The question is at which pressure the lattice parameter a of Li2O (antifluorite) reaches 4.51 Å, to within 0.01 Å. We answer it by calculation with PBEsol in VASP. It is worth stating the constraint explicitly: the only settings available for runs are 0, 2, 4 and 8 GPa.

The first calculation is done at 0 GPa. It gives 4.59 Å. The value so far is too high. Since pressure usually shortens the lattice parameters, the next setting should lie on the side this indicates, and so we take 2 GPa, which gives 4.55 Å. If we draw a straight line through the last two points, it meets the target near 4.0 GPa. We take 4 GPa, the closest setting we have, and obtain 4.52 Å. This result is within the tolerance, so the search is finished.